Among 12 crystals of space group I4/mcm, one is sought whose band gap equals 1.12 eV to within 0.10 eV. Candidates are calculated in turn with r2SCAN, using VASP 6.6.1.

For each of the candidates, the formation energy is already known from previous calculations and is shown below.

```
candidate,formation energy (eV/atom)
HgPbSe2,-0.3204
ZnPbTe2,-0.3792
KHF2,-2.4379
AlGaSe2,-0.6795
NaInTe2,-0.7453
LiGaTe2,-0.6214
ZrZnO3,-2.4685
ZnSnO3,-1.4163
CaSnO3,-2.4675
Hf2Ir,-0.7894
TlTe,-0.2927
CuAgI2,0.0514
```

The selection is guided by a trend found earlier for crystals of space group I4/mcm: those with a higher formation energy tend to have a smaller band gap.

The first calculation concerns NaInTe2, and the result is 1.01 eV.

A lower formation energy is called for, as the last value was too low. For Hf2Ir, with a formation energy of -0.7894 eV/atom, the calculation gives 0.00 eV.

The result for Hf2Ir moved away from the target, contrary to the rule of thumb. The formation energy is therefore not the only factor, and the search continues. Being too low, this result points to a crystal with a lower formation energy. The choice falls on ZnSnO3 (-1.4163 eV/atom), which yields 1.12 eV.

This crystal therefore meets the requirement, and the search ends.